I want the biaxial strain in the (0001) plane at which K2CaC2O6 (R-3m) has a maximum zone-centre phonon frequency without LO shift of 1392 cm⁻¹, to within 1 cm⁻¹. The runs are PBE calculations in VASP. The settings available to me are -1.5, -1, -0.5 and 0 %, and no others.

At 0 % the first run gives 1385 cm⁻¹. My first run was at one end of the range of settings, and its value came out too low. That leaves only settings on one side, so I ran -1 % next. It gives 1392 cm⁻¹. The result matches the target of 1392 cm⁻¹ closely enough, so I end the search.